Finding a crystal with a chosen electron affinity among films with (010) faces that contain sulfur

The aim is to find which of 8 films with (010) faces that contain sulfur has an electron affinity of 4.10 eV, within 0.05 eV. The electron affinity is calculated for one candidate at a time with PBEsol in GPAW. The band gap of each candidate is known from earlier calculations and is listed in the table below.

| candidate | crystal structure | film | band gap (eV) |
|---|---|---|---|
| Ag2GeS3(010) | Cmc2_1 | 10.4 Å | 0.906 |
| Zn2SeS(010) | Cm | 3.9 Å | 2.942 |
| ZnPbS2(010) | Cm | 3.7 Å | 2.544 |
| Rb2S(010) | Pnma | 5.0 Å | 1.273 |
| LiGaS2(010) | Pna2_1 | 11.8 Å | 2.896 |
| Sb4Te3S3(010) | Cm | 8.2 Å | 0.884 |
| SnS(010) | Pnma | 8.0 Å | 1.054 |
| PbSO3(010) | P2_1/m | 10.6 Å | 2.960 |

Among films with (010) faces that contain sulfur, a larger band gap has mostly come with a smaller electron affinity in earlier results. The search used this to decide which candidate to try.

We start with Ag2GeS3(010), which gives an electron affinity of 4.67 eV. Too high, so a crystal with a larger band gap is tried: Rb2S(010), at 1.273 eV, which gives 0.96 eV. Since the value is too low, the next candidate is SnS(010), with a smaller band gap of 1.054 eV. Its result is 4.08 eV. SnS(010) meets the target with 4.08 eV, after three runs.